### Finding the pressure at which HfTiSi2 (Cmmm) reaches a target density

To find the pressure at which the density of HfTiSi2 (Cmmm) is 7.828 g/cm³, within 0.050 g/cm³, I ran a series of calculations with PBEsol in VASP. Bear in mind that the calculations can be set up at 0, 5, 10 and 20 GPa and at no other settings.

At 0 GPa, the first calculation came out at 7.526 g/cm³. The value so far was too low, and since pressure raises the density, the next setting had to lie on the side that corrects this. I chose 10 GPa, which gave 8.037 g/cm³. On a straight line through the previous two points the target falls at about 5.9 GPa. Taking the nearest setting, 5 GPa, gave 7.798 g/cm³. Since this lies within the tolerance, the search was complete after three runs.